To find the biaxial strain in the (0001) plane at which the density of In4TeSeS2 (P3m1) comes to 4.874 g/cm³ within 0.010 g/cm³, we ran MACE-MPA-0+D3(BJ) calculations in MACE 0.3.16. Calculations could be set up at 0, +1, +2 and +3 % and at no other settings.

At 0 %, the first calculation gave 5.080 g/cm³.

Because stretching a crystal usually lowers its density and the last result was too high, the next setting followed directly: +1 %. Its run gave 5.006 g/cm³.

The last two runs, joined by a straight line, pointed to about +2.8 %. The next run was at +3 %, the nearest available setting, and gave 4.869 g/cm³.

With that, the target was met and the search was closed.